# Tuning the density of Zn3Ga3Pt4 (P2/m) by biaxial strain in the (001) plane

The question addressed here is what biaxial strain in the (001) plane gives Zn3Ga3Pt4 (P2/m) a density of 12.065 g/cm³, allowing a deviation of 0.010 g/cm³. It is answered by calculations with PET-OMAD-S in UPET. Runs can be carried out at 0, +0.8, +1.6 and +2.4 % and at no other settings.

The first run, at +1.6 %, gives 12.143 g/cm³.

So far the value is too high. It is known that stretching a crystal usually lowers its density. The search therefore continues with +2.4 %, and the result is 12.064 g/cm³. This result is close enough to the target, within the stated tolerance, and the search ends at this point.